Using PET-OMat-S in UPET, we seek the pressure for which the density of FeCoNi2 (R3m) comes to 8.73 g/cm³, allowing a tolerance of 0.01 g/cm³. Only the settings 0, 1.5, 3 and 6 GPa were available for the calculations, and any answer must be drawn from them.

The search opens with a run at 0 GPa, which gives 8.59 g/cm³. The value so far was too low. Because pressure raises the density, the next run used 3 GPa, which gave 8.73 g/cm³. The result falls within the tolerance, which ends the search after two runs.